## Searching crystals of three elements for a crystal with the maximum zone-centre phonon frequency without LO shift I need

Here 13 crystals of three elements are screened for a maximum zone-centre phonon frequency without LO shift of 743.69 cm⁻¹, with a tolerance of 20.00 cm⁻¹, by calculating one candidate after the other with SevenNet-l3i5 in SevenNet.

Earlier calculations already give the bulk modulus for every candidate, as listed here:

```
candidate,bulk modulus (GPa)
HfNbO4 (I4_1md),212.70
HfTiN2 (P-6m2),276.74
Al3Co2Ag2 (Cm),103.97
Ga2Co3Sn2 (Cm),123.95
Mg14SiAs (Amm2),33.87
Sc4InN5 (Immm),191.81
AlBN2 (R3m),252.09
Ta6AuPd (Pm-3),203.63
NbVMo (I4mm),186.43
ScAlO3 (C2/m),153.70
Cs2RbBr3 (I4/mmm),10.23
ThNi2P2 (P4/nmm),172.20
La3GaO (Pm-3m),61.14
```

For crystals of three elements, earlier results show that the maximum zone-centre phonon frequency without LO shift is mostly higher where the bulk modulus is higher, so the search follows that trend. The first candidate is Al3Co2Ag2, and its maximum zone-centre phonon frequency without LO shift comes out at 397.97 cm⁻¹. That is too low, so the next candidate should have a bulk modulus that is higher: Ta6AuPd, with 203.63 GPa. It gives 199.00 cm⁻¹. The result for Ta6AuPd moved away from the target, against the rule of thumb, so the bulk modulus is evidently not all that matters. The search continues regardless. Being too low, this calls for a candidate with a bulk modulus that is higher. HfTiN2, at 276.74 GPa, gives 738.58 cm⁻¹. That matches the target of 743.69 cm⁻¹, and the search ends after three runs.